**Finding the biaxial strain in the (001) plane that gives Ba2ZrTiO6 (Fm-3m) the wanted volume per atom**

The task was to determine the biaxial strain in the (001) plane that brings the volume per atom of Ba2ZrTiO6 (Fm-3m) to 13.335 Å³ within 0.010 Å³. I used LDA in SIESTA for this. Please keep in mind that the runs are restricted to 0, +0.5, +1 and +1.5 %.

The starting point was 0 %, where the result was 13.242 Å³. It is known that stretching a crystal usually gives it more volume. As the value was too low, the next run used +0.5 %, and the result was 13.334 Å³. As this is within the tolerance, no further runs were needed. The search took two runs in total.